Searching crystals that contain zinc for a target cohesive energy

The aim is to find, among 10 crystals that contain zinc, a crystal whose cohesive energy is 5.46 eV/atom within 0.09 eV/atom. We use PBEsol in VASP and calculate one candidate at a time. Structure relaxation had been done separately, with r2SCAN. We already know the mean atomic mass of all candidates. It is listed here.

| candidate | mean atomic mass (u) |
|---|---|
| ZnSiO3 (R3c) | 28.3 |
| ZnAlPSe (R3m) | 50.6 |
| ZnTe (zinc blende) | 96.5 |
| ZnBeTe2 (R3m) | 82.4 |
| ZnAlSbSe (R3m) | 73.3 |
| ZnGeO3 (R3c) | 37.2 |
| SrZn2O3 (Immm) | 44.4 |
| HgZnTe2 (P-4m2) | 130.3 |
| CaZnO2 (P-4m2) | 34.4 |
| ZnBeSe2 (R3m) | 58.1 |

In earlier results for crystals that contain zinc, a higher mean atomic mass usually came with a lower cohesive energy. The search makes use of this.

First we calculate ZnAlSbSe and obtain 3.24 eV/atom. We need a higher value, so we choose ZnSiO3 with its lower mean atomic mass of 28.3 u. It gives 5.47 eV/atom. This crystal meets the target of 5.46 eV/atom, so the search stops after two runs.